# Finding the strain along [001] under uniaxial stress that gives Li6BrClO2 (P4/mmm) a chosen birefringence

Using PBE in VASP, we look for the strain along [001] under uniaxial stress that brings the birefringence of Li6BrClO2 (P4/mmm) to 0.001, within 0.001. The runs can only be made at the following settings: 0, +1.2, +2.4 and +3.6 %.

As a starting point, we take 0 %. The result is -0.005. The first run was made at an extreme setting, and the result was below the target. This leaves settings on one side only. We therefore try +1.2 % next and obtain 0.000. That is close enough to 0.001, and no further runs are needed.